### Screening crystals of space group P6/mmm by volume per atom

This search goes through 11 crystals of space group P6/mmm for a volume per atom of 8.985 Å³, within 0.600 Å³. PBE+D3(BJ) calculations in the unnamed plane-wave code treat one candidate at a time. The mean atomic mass of each candidate is already known:

```
candidate  mean atomic mass (u)
Ti                           48
C                            12
PCS4                         29
Sc                           45
CsV3Sb5                      99
Zr                           91
TiB6                         16
P2Se2O                       47
KC2                          21
Be2Al                        15
HfB2                         67
```

The choice is guided by earlier results for crystals of space group P6/mmm: where the mean atomic mass is higher, the volume per atom is mostly larger as well.

1. The first candidate is Be2Al, with a volume per atom of 10.514 Å³.
2. Above the target. C has a lower mean atomic mass, 12 u, and gives 9.384 Å³.

A match. Search finished after two runs.